Sought is the biaxial strain in the (0001) plane at which CrMoN2 (P3m1) has a volume per atom of 8.981 Å³ (within 0.010 Å³). Calculations with PET-OMat-S in UPET 0.3.1 are used for this. Runs can be performed at the following settings only: -1.5, -1, -0.5 and 0 %.

At -0.5 %, a value of 9.120 Å³ is found in the first run.

Because stretching a crystal usually gives it more volume, a value that is too high indicates on which side the next setting should lie. The setting -1.5 % was taken and yielded 8.979 Å³.

This result is accepted, as it falls within the tolerance of the target. The search required two runs.